### Dependence of the density of Ti5Al2C3 (R-3m) on the biaxial strain in the (11-20) plane

Calculations with PBEsol, performed in the unnamed code, are used to find the biaxial strain in the (11-20) plane at which Ti5Al2C3 (R-3m) has a density of 4.274 g/cm³, allowing a deviation of 0.010 g/cm³. Calculations are available only at the settings -2, -1, 0, +1 and +2 %.

A first calculation at 0 % gives a value of 4.237 g/cm³.

It is established that stretching a crystal usually lowers its density. Since the value so far is too low, the search moved to -1 %, where the calculation gave 4.304 g/cm³. No setting satisfies the tolerance in this case. The results for -1 % and 0 %, which are neighbours among the available settings, bracket the target of 4.274 g/cm³ without either coming close enough. The best of them is -1 %, with 4.304 g/cm³. On a straight line between the two results, the target corresponds to about -0.6 %.